For Li2MnO2F (Cc), the question is which biaxial strain in the (001) plane yields a volume per atom of 8.576 Å³, within 0.030 Å³. The answer is sought through PBEsol calculations performed with VASP. Results can be obtained at -2, -1, 0, +1 and +2 %. Intermediate or additional settings are not available.

Starting at 0 %, the value obtained is 8.728 Å³.

At this stage the result is too high. It is known that stretching a crystal usually gives it more volume. The search therefore moves to -1 %, where the value is 8.595 Å³. With this result inside the tolerance, the search stops.